**Sn2SeS (Pmc2_1): finding the number of layers that gives a chosen minimum direct gap**

This section determines the number of layers at which Sn2SeS (Pmc2_1) attains a minimum direct gap of 1.473 eV, with a tolerance of 0.030 eV. All runs use HSE06@PBE in GPAW. A separate relaxation with r2SCAN+rVV10 supplied the crystal structures. Calculations can be run only at the settings 1, 2, 3 and 4 layers.

The first run, at 1 layer, gives 2.036 eV. With the first run at the edge of the range and its value too high, one side of the range is closed. The next run is at 3 layers. Its value is 1.575 eV. The last step went the right way but not far enough. The next run, further on at 4 layers, gives 1.460 eV. This value is close enough to the target of 1.473 eV. No further run is needed.

All of these runs are collected in the following table. They appear in the order in which they were carried out.

```
layers  minimum direct gap (eV)
1                         2.036
3                         1.575
4                         1.460
```